Using Quantum ESPRESSO with LDA, we determine the biaxial strain in its plane at which the effective electron mass of MoTeSe (single layer) comes to 0.474 mₑ, allowing a tolerance of 0.003 mₑ. All structures used here were relaxed beforehand with r2SCAN. Runs are limited to 0, +1.2, +2.4 and +3.6 %, and no intermediate settings are available.

At +1.2 %, the starting point, the result is 0.515 mₑ. The value exceeds the target. Since one run alone does not indicate the direction, we try 0 % next and obtain 0.584 mₑ. The last two results define a straight line that meets the target at about +1.9 %. At +2.4 %, the nearest setting available, the value is 0.476 mₑ. The deviation from the target is now within the tolerance. In all, three runs were made.